Finding the pressure that gives Ba2Sn3PbO9 (P4/mmm) a chosen change in volume per atom

We want the pressure that brings the change in volume per atom of Ba2Sn3PbO9 (P4/mmm) to -2.842 %. A deviation of up to 0.200 % is accepted. The runs use PET-MAD-S 1.6, in UPET. The available settings are 2.5, 5, 7.5 and 10 GPa. No others can be run.

At 7.5 GPa, the starting point, the value is -4.227 %.
The value is below the target. To find out which way to move, we add a run at 10 GPa. This gives -5.423 %.
On a straight line through the last two results, the target lies at about 4.6 GPa. At 5 GPa, the nearest available setting, we get -2.935 %.
This meets the target of -2.842 %. We stop here.

Here are all the runs from this section, listed in the order they were made.

\begin{tabular}{lr}
\hline
pressure (GPa) & change in volume (\%) \\
\hline
7.5 & -4.227 \\
10 & -5.423 \\
5 & -2.935 \\
\hline
\end{tabular}